### Target band gap in crystals of space group P3m1 that contain hydrogen: candidate search

Search among 8 crystals of space group P3m1 that contain hydrogen for a band gap of 3.656 eV, within 0.200 eV. Method: PBE0@PBE in GPAW, one candidate per run. All crystal structures come from a prior relaxation with PBEsol. Candidates, with mean atomic mass as already known:

```
candidate	mean atomic mass (u)
BaAlGeH	59.5
KAgB2H8	14.7
SrAlSiH	35.9
LiAgB2H8	12.0
SrAlGeH	47.1
SrGaGeH	57.7
SrGaSiH	46.6
KLaZnH6	27.7
```

The choice relies on earlier results for crystals of space group P3m1 that contain hydrogen: where the mean atomic mass is higher, the band gap is mostly smaller.

First candidate: SrGaGeH. Its band gap is 1.588 eV. Below target. KLaZnH6, whose mean atomic mass is lower at 27.7 u, gives 3.558 eV. This crystal satisfies the search for 3.656 eV. Total: two runs.